The search covers 10 crystals with the zinc-blende structure. Target: a Grüneisen parameter of 0.797, within 0.010. Each candidate is calculated in turn, with PBEsol in Quantum ESPRESSO 7.5. Each candidate has a shear modulus from earlier calculations. These are listed below.

```
candidate  shear modulus (GPa)
SiSn                        38
MgO                         46
HgTe                        14
GeC                        152
BN                         388
SnC                         88
BAs                        128
MgTe                        12
GePb                        18
BeS                         66
```

For crystals with the zinc-blende structure, shear modulus and Grüneisen parameter tend to rise together. Earlier results show a higher shear modulus mostly paired with a larger Grüneisen parameter. This steers the choice.

The search starts with MgO. The result is 0.752. Too low. BeS, with a higher shear modulus of 66 GPa, comes next. It yields 0.798. This is the crystal that was looked for. The search took two runs.